Target: a defect formation energy of 1.00 eV, within 0.20 eV. Candidates: 11 sulfur vacancies in crystals that contain sulfur. Each is calculated with PBE in CP2K, one at a time. The following table gives the maximum shift of a host atom of every candidate. The values come from earlier calculations.

```
candidate  crystal structure                                                                                defect  max. shift of a host atom (Å)
KS                     P-62m                                             S vacancy (site 2 of 2), cell of 35 atoms                          0.202
KInP2S7                   C2                                             S vacancy (site 4 of 4), cell of 32 atoms                          0.541
Zn3SeS2                   Cm  S vacancy (site 1 of 2), +1.2% biaxial strain in the (11-20) plane, cell of 23 atoms                          0.658
LiYS2                   R-3m                                                           S vacancy, cell of 27 atoms                          0.106
PtS                 P4_2/mmc                 S vacancy, −0.75% biaxial strain in the (001) plane, cell of 31 atoms                          0.131
Hg5Te2S3                 R3m                                             S vacancy (site 2 of 3), cell of 29 atoms                          2.337
NbS2                       –                                                    S vacancy, sheet, cell of 35 atoms                          0.598
Zr2HfS6                    –                            S vacancy (next to 1 Hf and 2 Zr), sheet, cell of 26 atoms                          0.335
SrCaTeS                  R3m                                                           S vacancy, cell of 27 atoms                          0.073
NbWS4                      –                             S vacancy (next to 2 Nb and 1 W), sheet, cell of 35 atoms                          0.339
SnPbSeS                 Pmm2                                                           S vacancy, cell of 31 atoms                          0.579
```

The choice is guided by earlier results for sulfur vacancies in crystals that contain sulfur. In these, the defect formation energy is mostly lower where the maximum shift of a host atom is larger.

The first candidate is the S vacancy in LiYS2. Its defect formation energy comes out at 4.64 eV. The value is above the target, so we pick a larger maximum shift of a host atom. The S vacancy in Hg5Te2S3 has 2.337 Å and gives 0.82 eV. This meets the target of 1.00 eV. The search ends here.